Using PBEsol in the unnamed code, I compute the density of one candidate after another among 12 crystals of two elements until one is at 5.5 g/cm³ to within 0.3 g/cm³.

For each candidate I already have the mean atomic mass:

```
candidate          mean atomic mass (u)
PbO2 (Pbcn)                          80
Mn3Ga (P6_3/mmc)                     59
GeSe2 (P3_121)                       77
CrPt (P4/mmm)                       124
BaIn4 (I4/mmm)                      119
YB2 (I4/mmm)                         37
ScN (zinc blende)                    29
V4Pd5 (I4/mmm)                       82
LaS (NiAs type)                      85
LuB2 (P6/mmm)                        66
MgTi (R-3m)                          36
CrSi (P2_13)                         40
```

For crystals of two elements, earlier results suggest that when the mean atomic mass is higher, the density is mostly higher as well. That guides my next pick.

Candidate 1 is Mn3Ga. Result: 8.6 g/cm³. That is too high, so next is a crystal with a lower mean atomic mass: MgTi, at 36 u. It gives 3.2 g/cm³. By a straight line through the last two points, the target lies at a mean atomic mass of about 46 u. Of the candidates left, CrSi is closest with 40 u. It gives 5.7 g/cm³. That matches 5.5 g/cm³ within tolerance, so I have my crystal.